To find which of 12 crystals that contain silver has a maximum zone-centre phonon frequency without LO shift of 354.70 cm⁻¹ within 6.00 cm⁻¹, calculations with PET-OMAD-S in UPET 0.3.1 were carried out candidate by candidate.

The following table gives the known mean atomic mass of every candidate.

```
candidate	mean atomic mass (u)
Li2AgPb (F-43m)	82.2
Zn2AgAu (Heusler)	108.9
TlAgTe (Pnma)	146.6
GaInAg2Te4 (Fmm2)	113.8
CsKLaAgCl6 (F-43m)	63.1
ZrAg2 (I4/mmm)	102.3
MgAg (R-3m)	66.1
InAg9AuSn (P4mm)	116.8
LiAg2Si (Heusler)	62.7
ScAgSeS (R3m)	66.0
Ag4Au (R-3m)	125.7
Ag3Au (Cu3Au type)	130.1
```

The selection was guided by earlier results for crystals that contain silver, in which a higher mean atomic mass is mostly accompanied by a lower maximum zone-centre phonon frequency without LO shift.

The calculation for Li2AgPb, taken first, gave 301.91 cm⁻¹. This result is too low, so a candidate with a lower mean atomic mass was taken next: LiAg2Si, with a mean atomic mass of 62.7 u. It gave 354.72 cm⁻¹. The target is met by LiAg2Si, at 354.72 cm⁻¹.